### Search over biaxial strain in the (010) plane for a target band gap in CdSn5S6 (Pm)

The aim here is to find the biaxial strain in the (010) plane at which CdSn5S6 (Pm) has a band gap of 0.742 eV, within 0.004 eV. The band gap was calculated with r2SCAN+rVV10 in VASP. Runs could be performed only at -1.5, -0.75, 0, +0.75 and +1.5 %.

We started at +0.75 %, which gives 0.700 eV. This falls short of the target. A second run, at +1.5 %, is needed to see which way the value moves, and it gives 0.692 eV. The last step took the value further from the target. Going the other way, to 0 %, gives 0.714 eV. A straight line through the last two runs reaches the target at about -1.91 %. The nearest available setting is -1.5 %, which gives 0.774 eV. The linear estimate based on the last two runs is about -0.70 %. At -0.75 %, the nearest setting available, the result is 0.741 eV. The result falls within the tolerance, which completes the search after five runs.